Which of 12 crystals that contain antimony has a maximum zone-centre phonon frequency without LO shift of 635.5 cm⁻¹, within 30.0 cm⁻¹? To find out, the maximum zone-centre phonon frequency without LO shift is calculated with PBE in VASP, one candidate at a time.

Earlier calculations give the volume per atom of each candidate, as listed below.

```
candidate    structure  volume per atom (Å³)
InAuSb2           P3m1                  32.8
KNaNbSbO6        F-43m                  12.7
NaLaSbI         P4/mmm                  35.1
AlInSbAs          P3m1                  29.9
In2B2SbAs2P         C2                  20.8
Li2TaSbO6         P4/m                  11.5
PdSb         NiAs type                  21.1
PdPtBiSb          P3m1                  22.4
In5Sb4As         I-4m2                  35.1
Sb2Te2S           C2/m                  32.4
GeSb7              R3m                  30.8
GaAlSb2           C2/m                  23.9
```

Within crystals that contain antimony, earlier results link a larger volume per atom to a lower maximum zone-centre phonon frequency without LO shift in most cases. That link steers the choice.

We begin with GaAlSb2. Its maximum zone-centre phonon frequency without LO shift comes out as 248.2 cm⁻¹.

That is too low, so the next candidate should have a smaller volume per atom: KNaNbSbO6, at 12.7 Å³. It gives 850.2 cm⁻¹.

Since the result is too high, the search turns to In2B2SbAs2P, whose volume per atom is larger at 20.8 Å³. Its result is 623.7 cm⁻¹.

The value lies within the tolerance, which makes this crystal the answer to the search.